Which biaxial strain in the (001) plane brings the mean nearest-neighbour distance of ZnCu2GeSe4 (I-42m) to 2.423 Å, within 0.001 Å? Calculations with MACE-MPA-0, done in MACE, settle this. The choice of setting is limited to -2, -1, 0, +1 and +2 %.

At 0 %, the first run gives 2.434 Å. The value so far is too high. Since stretching a crystal usually moves its atoms apart, the next setting is −1 %. It gives 2.429 Å. From the last two runs, a straight line puts the target at about −2.2 %. At −2 %, the closest setting, the run gives 2.423 Å. The target 2.423 Å is met within the tolerance. The search ends here.